# Finding a crystal with a set minimum direct gap among crystals of space group C2/m

I search 9 crystals of space group C2/m for a minimum direct gap of 2.53 eV ± 0.10 eV, calculating one candidate after another with HSE06@PBE in GPAW. The geometries come from an earlier relaxation with PBEsol.

For guidance, here is the mean atomic mass of each candidate, known beforehand.

| candidate | mean atomic mass (u) |
|---|---|
| SiGe4 | 63.7 |
| Pb2OF5 | 65.7 |
| LiZr2SbO6 | 40.7 |
| YGaO3 | 41.3 |
| NbInO4 | 45.3 |
| Zn3As2S2Cl8 | 46.2 |
| Ca3Nb4Pb3S16 | 62.6 |
| Zn3Sb2S2Cl8 | 52.5 |
| InSbOF5 | 43.4 |

For crystals of space group C2/m, earlier results show mean atomic mass and minimum direct gap mostly moving in opposite directions: a higher mean atomic mass usually means a smaller minimum direct gap. I pick candidates accordingly.

The search begins with Zn3As2S2Cl8, with a minimum direct gap of 3.54 eV. That is too high, so I turn to a crystal with a higher mean atomic mass: Zn3Sb2S2Cl8, at 52.5 u. It gives 3.78 eV. Contrary to the rule of thumb, the result for Zn3Sb2S2Cl8 drifted away from the target. The mean atomic mass is not the only factor. With the result too high, Ca3Nb4Pb3S16 is chosen for its higher mean atomic mass of 62.6 u. It yields 2.57 eV. The result is close enough to 2.53 eV. I take this crystal as the answer.